The task is to find, among 13 crystals of space group R-3c, one with a minimum direct gap within 0.200 eV of 7.461 eV. Each candidate requires a separate HSE06@PBE calculation in GPAW. All calculations use structures previously relaxed with PBEsol. Values of mean atomic mass, already known for all candidates, are as follows.

| candidate | mean atomic mass (u) |
|---|---|
| MgCO3 | 16.86 |
| TeO3 | 43.90 |
| YAlO3 | 32.78 |
| LiAsO3 | 25.97 |
| Cs6I4O | 120.10 |
| YAlS3 | 42.41 |
| ZnGeO3 | 37.20 |
| Ca4PdSe6 | 67.32 |
| ZnCO3 | 25.08 |
| LuBS3 | 56.39 |
| Sr4PtO6 | 58.32 |
| Ga2O3 | 37.49 |
| Al2Se3 | 58.18 |

Rule from earlier results, limited to crystals of space group R-3c: a higher mean atomic mass mostly goes with a smaller minimum direct gap. This rule guides the choice. Calculation begins with Ga2O3, which gives 4.603 eV. The value is below the target, which calls for a lower mean atomic mass. MgCO3, at 16.86 u, gives 7.668 eV. A linear estimate gives about 18.25 u for the mean atomic mass required. Among the candidates not yet calculated, ZnCO3 is closest at 25.08 u. Its result is 6.875 eV. The search ends without a result. From the results so far and the rule that guided the search, the wanted crystal should have a mean atomic mass between 16.86 u and 25.08 u. No untried candidate lies in this range. The closest result is that of MgCO3, 7.668 eV.